### Determination of the strain along [001] under uniaxial stress at which Sr2RuSnO6 (I4/m) attains a given transverse strain

Calculations with SevenNet-0 in SevenNet 0.13.0 are used to determine the strain along [001] under uniaxial stress at which the transverse strain of Sr2RuSnO6 (I4/m) equals -0.3 %, within 0.1 %. Only a limited set of settings is available for the calculations, namely -1.6, -0.8, +0.8 and +1.6 %.

The first run, at +1.6 %, gives -0.6 %.
It is known that a crystal that is stretched in one direction usually shrinks across it. With the current value too low, the setting is therefore moved to -0.8 %, and 0.3 % is obtained.
The linear estimate from the last two runs is about +0.80 %. Since +0.8 % is the nearest available setting, it is chosen, and it gives -0.3 %.
The result agrees with the target within the tolerance, so the search is stopped after three runs.

The table below lists the runs described above, in the order in which they were performed.

| strain (%) | transverse strain (%) |
|---|---|
| 1.6 | -0.6 |
| -0.8 | 0.3 |
| 0.8 | -0.3 |